**Finding the right pressure for the lattice parameter a of GaBSbN (R3m)**

The goal is to find the pressure at which the lattice parameter a of GaBSbN (R3m) comes to 3.460 Å, give or take 0.006 Å. The tool for this is PBE, run in SIESTA. Runs were possible at a fixed set of values, namely 0, 3, 6, 9 and 12 GPa.

The first run, at 0 GPa, gives 3.530 Å. A known effect guides the next step: pressure usually shortens the lattice parameters. The value so far is too high. So the search moves to 3 GPa. That run gives 3.493 Å.

Following a straight line through the last two points leads to about 5.7 GPa. The nearest setting on offer is 6 GPa, and it yields 3.462 Å. That counts as a match for 3.460 Å. The search stops after three runs.